To find the shear strain between [010] and [100] for which the band gap of Cs2Pb2BrCl5 (Cmmm) is 3.23 eV (within 0.01 eV), I ran a series of PBE0@PBE calculations in GPAW 26.7.0. All calculations used structures that had previously been relaxed with PBEsol. Only 0, +1.5, +3 and +4.5 % can be used as settings.

Starting at 0 %, I obtain 3.29 eV.

First run: an extreme setting, and the value is too high. There is nothing further out in that direction, so the search moves the other way. +1.5 % gives 3.27 eV.

A straight line through the last two runs reaches the target at about +4.5 %. The nearest available setting is +4.5 %, which gives 3.19 eV.

Drawing a straight line through the two most recent results puts the target at roughly +3.0 %. The nearest setting I can use is +3 %. It gives 3.23 eV.

The value is within the tolerance, so the search was complete after four runs.